## Which of the films with (100) faces that contain aluminium reaches the target work function

Among 11 films with (100) faces that contain aluminium, we look for a work function of 3.914 eV, within 0.040 eV, and run PBEsol in GPAW on one candidate at a time. The table below lists the mean nearest-neighbour distance of every candidate from earlier calculations.

```
candidate	crystal structure	film	mean nearest-neighbour distance (Å)
YVAl6(100)	I4mm	6.0 Å	2.7311
Al3InAs4(100)	I4/mmm	5.4 Å	2.5791
Al4CuRh(100)	I422	12.0 Å	2.4979
YAlSi(100)	Cmcm	8.0 Å	2.6889
AlCu3(100)	Pmmn	4.2 Å	2.5602
LaAl3Cu(100)	–	8 Å, Cu at the surface	2.6003
AlFe2B2(100)	Cmmm	5.8 Å	1.9716
Ta2AlGa4In(100)	–	8 Å, In at the surface	2.7109
SrAl4(100)	I4/mmm	6.6 Å	2.8030
AlCuAg2(100)	I-4m2	7.7 Å	2.6712
Al6Ag(100)	C2/m	8.7 Å	2.7473
```

Among films with (100) faces that contain aluminium, a larger mean nearest-neighbour distance mostly goes with a smaller work function, according to earlier results. The search uses this to pick the next candidate.

1. The search starts with Al6Ag(100) and yields 4.343 eV.
2. The result exceeds the target. We therefore pick SrAl4(100), whose mean nearest-neighbour distance is larger at 2.8030 Å, and obtain 3.892 eV.

The search therefore ends with this crystal after two runs.